At which share of S replaced by Se does the volume per atom of SnS2 (R-3m) reach 23.894 Å³, within 0.300 Å³? I ran MACE-MPA-0+D3(BJ) calculations in MACE to find out. The runs are limited to the following settings: 0, 33.3, 66.7, 91.7 and 100 %.

Starting point 0 %, result 22.174 Å³. The value from the first run is too low, and that run used the end setting of the range. So the only settings worth trying are on the opposite side. With 66.7 % the result is 24.587 Å³. Drawing a straight line through the last two results puts the target near 47.5 %. I ran the nearest setting, 33.3 %, and got 23.299 Å³. No setting hits the target. 33.3 % and 66.7 % are neighbours and their results bracket 23.894 Å³, yet both fall outside the tolerance. Best of the two is 33.3 % at 23.299 Å³. Interpolating linearly, the target would be reached near 48.7 %.